**Crystals of space group P-4m2 that contain antimony with a chosen mean nearest-neighbour distance**

The task is to find, among 11 crystals of space group P-4m2 that contain antimony, one with a mean nearest-neighbour distance of 2.688 Å, within 0.020 Å. Candidates are calculated one by one with PBE+D4 in CP2K 2026.2. The mean atomic mass of each candidate is already known:

| candidate | mean atomic mass (u) |
|---|---|
| Al4BiSb3 | 85 |
| B2SbAs | 55 |
| Ga2SbP | 73 |
| In2SbAs | 107 |
| GaAlSb2 | 85 |
| In4SbAsP2 | 90 |
| Ga4BiSb3 | 107 |
| In4BiSb3 | 129 |
| In2SbP | 96 |
| B2SbP | 44 |
| Al2SbP | 52 |

The choice rests on earlier results for crystals of space group P-4m2 that contain antimony. In these, the mean atomic mass and the mean nearest-neighbour distance mostly rise together.

The first candidate is B2SbP. Its mean nearest-neighbour distance comes out at 2.060 Å.

Since the result is too low, the next candidate has a higher mean atomic mass. This is Ga4BiSb3, with 107 u. Its result: 2.677 Å.

The tolerance is met, so this is the crystal we wanted.